Objective: one of 15 films with (11-20) faces that contain copper with a work function of 3.76 eV, to within 0.06 eV. Method: PBE in GPAW, one candidate per run.

Previously calculated mean nearest-neighbour distances for all candidates are as follows.

```
candidate        crystal structure                    film  mean nearest-neighbour distance (Å)
CuSi2P3(11-20)                P3m1                   5.6 Å                               2.2393
ZnCuSeS(11-20)                P3m1                   7.6 Å                               2.2917
CdCu2Sn(11-20)               P-6m2                   4.2 Å                               2.5944
AlCu(11-20)                WC type                   5.6 Å                               2.4823
CoCu(11-20)                WC type                   7.5 Å                               2.4043
FeCuSe2(11-20)                P3m1                   5.9 Å                               2.3395
Ti2AlCu3(11-20)                  –  8 Å, Al at the surface                               2.4992
GaCuTe2(11-20)                R-3m                   6.0 Å                               2.6715
TiAlCu(11-20)                 P3m1                   6.9 Å                               2.5913
AlCuTe2(11-20)                R-3m                   6.0 Å                               2.7342
TaCu(11-20)                   R-3m                   8.4 Å                               2.6284
CrCuS2(11-20)                  R3m                   3.5 Å                               2.2507
Ga3CoCu(11-20)                P3m1                   4.1 Å                               2.4558
TiCu(11-20)                      –  8 Å, Ti at the surface                               2.4872
Ti2Cu3W(11-20)                   –   8 Å, W at the surface                               2.4803
```

Earlier results for films with (11-20) faces that contain copper show that a larger mean nearest-neighbour distance mostly accompanies a smaller work function. This trend guides the choice of candidates. The first calculation, for CrCuS2(11-20), yields 4.85 eV. This is above the target, so the next candidate has a larger mean nearest-neighbour distance: Ti2AlCu3(11-20), with a mean nearest-neighbour distance of 2.4992 Å. It gives 4.34 eV. Since the result is too high, the next candidate has a larger mean nearest-neighbour distance. TaCu(11-20), with 2.6284 Å, gives 3.75 eV. With this result, the crystal matching the target of 3.76 eV is found.